Our target is a density of states near the Fermi level of 1.16 states/eV per atom for Ru (hcp), within 0.04 states/eV per atom. We vary the share of Ru replaced by Rh and calculate each setting with PBE in VASP. At present the workflow accepts just the settings 0, 25, 50, 75 and 100 %.

The first run, at 100 %, gives 1.72 states/eV per atom. At the outermost setting the first run gives a value that is too high. The remaining candidates all lie on one side, and the next run, with 75 %, gives 1.43 states/eV per atom. A linear estimate from the last two runs puts the target near 52 %. We run the nearest available setting, 50 %, and get 1.18 states/eV per atom. The result matches 1.16 states/eV per atom within the tolerance, and the search stops after three runs.